# Share of In replaced by Ga required for a target longitudinal speed of sound of InAs (zinc blende)

Calculations with PBEsol in VASP 6.6.1 determine the share of In replaced by Ga at which the longitudinal speed of sound of InAs (zinc blende) comes to 4.0 km/s, within 0.1 km/s. Settings other than 0, 25, 50, 75 and 100 % are not available.

A first run at 50 % yields 4.3 km/s.

This is too high, and one run does not show which way to go, so a second run follows at 0 %. It gives 4.0 km/s. The result is within the tolerance, so the search stops here, after two runs.